### Selecting point defects in crystals that contain gallium by maximum gap near the Fermi level

The maximum gap near the Fermi level of 13 point defects in crystals that contain gallium is calculated one by one with PBE in VASP until one comes to 1.4 eV within 0.1 eV. The following values of change in volume per atom come from earlier calculations on the candidates.

```json
[
  {"candidate": "GaBP2", "crystal structure": "P-4m2", "defect": "Mg-doped, cell of 32 atoms", "change in volume (%)": 0.578},
  {"candidate": "GaAl3N4", "crystal structure": "Pmc2_1", "defect": "In-doped, cell of 32 atoms", "change in volume (%)": 2.773},
  {"candidate": "GaInAsP", "crystal structure": "R3m", "defect": "14.3% Zn", "change in volume (%)": -1.996},
  {"candidate": "Al3GaIn2N6", "crystal structure": "Cm", "defect": "Ge-doped, cell of 36 atoms", "change in volume (%)": 1.136},
  {"candidate": "GaAlAs2", "crystal structure": "R3m", "defect": "Se-doped, cell of 28 atoms", "change in volume (%)": 1.196},
  {"candidate": "ScGaN2", "crystal structure": "R-3m", "defect": "Sn-doped, cell of 28 atoms", "change in volume (%)": 1.974},
  {"candidate": "AlGaSbAs", "crystal structure": "R3m", "defect": "Ge-doped, +2% biaxial strain in the (0001) plane, cell of 28 atoms", "change in volume (%)": 0.552},
  {"candidate": "Ga6AsN5", "crystal structure": "P31m", "defect": "Si-doped, cell of 36 atoms", "change in volume (%)": -0.103},
  {"candidate": "Al2Ga3Sb5", "crystal structure": "Cm", "defect": "16.7% Mg", "change in volume (%)": 1.202},
  {"candidate": "AlGa5N6", "crystal structure": "Cm", "defect": "20% Zn", "change in volume (%)": 0.812},
  {"candidate": "Sc2AlGaO6", "crystal structure": "R3", "defect": "Sn-doped, cell of 40 atoms", "change in volume (%)": 2.314},
  {"candidate": "Al2GaIn2N5", "crystal structure": "R3m", "defect": "O-doped, cell of 30 atoms", "change in volume (%)": 1.152},
  {"candidate": "LaGaO3", "crystal structure": "R-3c", "defect": "4.17% F", "change in volume (%)": 2.601}
]
```

Earlier results for point defects in crystals that contain gallium show that those with a larger change in volume per atom mostly have a larger maximum gap near the Fermi level. This trend guides the choice of candidates, and it applies only to point defects in crystals that contain gallium.

First candidate: O-doped Al2GaIn2N5, giving 0.3 eV.

Below target, so a larger change in volume per atom is needed. LaGaO3 with 4.17% F, at 2.601 %, gives 2.8 eV.

A linear estimate through the last two points gives a change in volume per atom of about 1.790 %, so Sn-doped ScGaN2, at 1.974 %, is next. It yields 1.6 eV.

The result exceeds the target. Next is Al2Ga3Sb5 with 16.7% Mg, whose change in volume per atom is smaller at 1.202 %, and it gives 0.4 eV.

No untried candidate has a change in volume per atom between 1.202 % and 1.974 %, the interval indicated by the search rule and the results obtained. The search stopped after four runs. Closest value: 1.6 eV, for Sn-doped ScGaN2.